Volume per atom as a selection criterion for crystals that contain nickel

Problem: from 11 crystals that contain nickel, find a crystal with a volume per atom of 16.83 Å³ (tolerance 0.60 Å³). The volume per atom is computed with PBE in VASP for one candidate at a time. For all candidates the mean atomic mass is known in advance:

\begin{tabular}{lrr}
\hline
candidate & structure & mean atomic mass (u) \\
\hline
FeCo3Ni3Pt & P4mm & 75.48 \\
NiW3 & Cu3Au type & 152.55 \\
RbIn2Ni4 & I4/mcm & 78.55 \\
DyNiPb4 & Cmcm & 175.00 \\
Al3Ni2Ru & P-3m1 & 49.90 \\
YZr2Al3Ni3 & Imm2 & 58.71 \\
Dy2TmNi4Si4 & Immm & 76.46 \\
Co2NiRuSi8 & Cm & 41.86 \\
HoGa4Ni & Cmcm & 83.75 \\
AlCo2Ni & P-6m2 & 50.89 \\
Pr5NiPb3 & P6\_3/mcm & 153.87 \\
\hline
\end{tabular}

Among crystals that contain nickel, earlier results show a common trend: the higher the mean atomic mass, the larger the volume per atom, in most cases. This trend directs the search. First, Co2NiRuSi8 is calculated, with a volume per atom of 13.50 Å³. A candidate with a higher mean atomic mass should bring the value up. The next one is FeCo3Ni3Pt, whose mean atomic mass is 75.48 u, and it gives 11.67 Å³. The result for FeCo3Ni3Pt does not follow the rule of thumb, since it is further from the target. The mean atomic mass is only part of the picture, and the search goes on. Since the value falls short of the target, we turn to a crystal with a higher mean atomic mass, HoGa4Ni (83.75 u). Its result is 17.14 Å³. The search ends here after three runs: this crystal meets the target.